**Picking from crystals of two elements the crystal closest to a target density**

Target: a density of 10.360 g/cm³, give or take 0.300 g/cm³. Candidates: 15 crystals of two elements. Method: PBEsol in VASP 6.6.1, one crystal per run. The mean atomic mass is known for all candidates. Here it is:

```json
[
  {"candidate": "Ge3N4 (P6_3/m)", "mean atomic mass (u)": 39},
  {"candidate": "Sn2C (Imma)", "mean atomic mass (u)": 83},
  {"candidate": "ErSi2 (P6/mmm)", "mean atomic mass (u)": 74},
  {"candidate": "Si3Ge (P-3m1)", "mean atomic mass (u)": 39},
  {"candidate": "NbRu (R-3m)", "mean atomic mass (u)": 97},
  {"candidate": "MoS2 (rutile)", "mean atomic mass (u)": 53},
  {"candidate": "Cu2Au (CdI2 type)", "mean atomic mass (u)": 108},
  {"candidate": "NiSi2 (P-3m1)", "mean atomic mass (u)": 38},
  {"candidate": "Ru3Sn2 (R-3m)", "mean atomic mass (u)": 108},
  {"candidate": "ReO2 (rutile)", "mean atomic mass (u)": 73},
  {"candidate": "GeS2 (I-42d)", "mean atomic mass (u)": 46},
  {"candidate": "Al3Cu (P4/mmm)", "mean atomic mass (u)": 36},
  {"candidate": "Na3P (I4/mmm)", "mean atomic mass (u)": 25},
  {"candidate": "CaSe3 (Pmm2)", "mean atomic mass (u)": 69},
  {"candidate": "Ga2Pd (antifluorite)", "mean atomic mass (u)": 82}
]
```

The choice is guided by earlier results for crystals of two elements, in which a higher mean atomic mass mostly meant a higher density.

1. The first crystal calculated is Ge3N4. Result: 5.259 g/cm³.
2. Below target. Next is Ga2Pd, with a higher mean atomic mass of 82 u. Result: 7.953 g/cm³.
3. Since that is too low, we pick a crystal with a higher mean atomic mass, namely Cu2Au at 108 u. It gives 13.179 g/cm³.
4. Join the last two results with a straight line and the target falls at a mean atomic mass near 94 u. We take NbRu, with 97 u, and get 10.436 g/cm³.

NbRu: 10.436 g/cm³, on target. In total, four runs.